The question was at which shear strain between [100] and [001] the Fermi velocity of Al2Rh (P4/mmm) reaches 7.055 ×10⁵ m/s, within 0.007 ×10⁵ m/s. I answered it with PBE calculations in VASP 6.6.1. Keep in mind that the calculations can only be done at 0, +2.25, +4.5 and +6.75 %.

I started at 0 %, which gave 7.201 ×10⁵ m/s. After the first result came back too high at an end of the range, the search could only go one way. +4.5 % was next in line and returned 7.119 ×10⁵ m/s. From a linear estimate through the last two runs, the target should be at about +8.0 %. At +6.75 %, the nearest available setting, the result was 7.051 ×10⁵ m/s. With that, the target of 7.055 ×10⁵ m/s is met within the tolerance, and the search is done.